## Exercise: searching crystals that contain gallium for a wanted effective electron mass

The task is to find, among 15 crystals that contain gallium, a crystal whose effective electron mass is 0.563 mₑ. A deviation of 0.020 mₑ is allowed. The calculations use LDA in Quantum ESPRESSO 7.5, one crystal after another.

The table lists the band gap for each candidate. These values come from earlier calculations.

```
candidate,structure,band gap (eV)
Sc3GaO6,R3,4.332
Ga2InP3,I-4m2,1.164
YGaN2,R-3m,1.402
GaIn7As2P6,Pm,0.328
La2GaInO6,P4/mmm,1.639
La2ScGaO6,P4/mmm,2.847
Sc2AlGaO6,Cm,4.141
AlGaIn4N6,P3m1,0.402
GaAlSb2,P-4m2,0.408
Al2GaInS6,R3,1.640
Ga5As3P2,I-4m2,0.958
LiGaO2,P4/mmm,1.484
Ga3AlN4,P3m1,2.518
GaInCu2O4,P2/m,0.723
Ga4AsP3,Amm2,1.191
```

What do earlier results tell us? For crystals that contain gallium, the effective electron mass is mostly larger when the band gap is larger. We pick candidates with this in mind.

Start with Ga5As3P2. Its effective electron mass is 0.062 mₑ. The result lies below the target. So we turn to Ga3AlN4, which has a larger band gap of 2.518 eV. Its value is 0.224 mₑ. Too low. We move to a larger band gap and choose Sc2AlGaO6 (4.141 eV). This gives 0.581 mₑ. The search ends here, since this crystal is the one we looked for.